For Ta2Nb4AsP5 (Imm2), the strain along [001] under uniaxial stress is varied until the mean nearest-neighbour distance equals 2.5225 Å within 0.0006 Å. All runs use PBEsol in VASP. Runs can be performed at the following settings only: 0, +1, +2 and +3 %.

First, +2 % is tried, giving 2.5313 Å.
The value so far is too high. Since stretching a crystal usually moves its atoms apart, 0 % was run next. It gave 2.5224 Å.
The target is met at 0 %, with 2.5224 Å, after two runs.